Finding the strain along [100] under uniaxial stress at which In3SbAs2 (Imm2) reaches a set volume per atom

Aim: find the strain along [100] under uniaxial stress at which the volume per atom of In3SbAs2 (Imm2) reaches 31.339 Å³, within 0.020 Å³. Calculations with PBE in VASP answer this. Only the settings -3, -2, -1 and 0 % can be computed.

First run at -2 %. Result: 31.504 Å³. The value is too high. We know that stretching a crystal usually gives it more volume. So we move to -3 %. The result is 31.343 Å³. This is within the tolerance. The search ends.